The question was at which share of I replaced by Cl the density of BaIF (P4/nmm) reaches 5.4 g/cm³, to within 0.1 g/cm³. I've tried to answer it with PBE calculations in SIESTA. Bear in mind that the only settings available for runs are 0, 25, 50, 75 and 100 %.

A first calculation at 100 % came out at 4.5 g/cm³.

The opening run took the setting at one limit of the range and fell short. Every remaining candidate therefore lay on one side, and 75 % came next, giving 4.7 g/cm³.

Still short of the target, though heading the right way, so I pushed on to 25 % and got 5.1 g/cm³.

The last step helped but fell short, so the next run went further, to 0 %. The result was 5.4 g/cm³.

That falls within the tolerance, so no further runs were needed.